Calculations with PBEsol in the unnamed plane-wave code are used to locate the biaxial strain in the (10-10) plane at which the volume per atom of Cd3SeS2 (P-3m1) reaches 20.844 Å³ to within 0.020 Å³. Runs are limited to 0, +0.5, +1 and +1.5 %, and no intermediate settings are available.

Starting at 0 %, we obtain 20.510 Å³.

Physically, stretching a crystal usually gives it more volume. As the value so far is too low, the next run was made with +1 %, which yields 20.730 Å³.

Drawing a straight line through the two most recent points gives about +1.52 % for the target. The closest setting we can use is +1.5 %, and it yields 20.842 Å³.

This agrees with the target of 20.844 Å³ within the tolerance, and the search ends after three runs.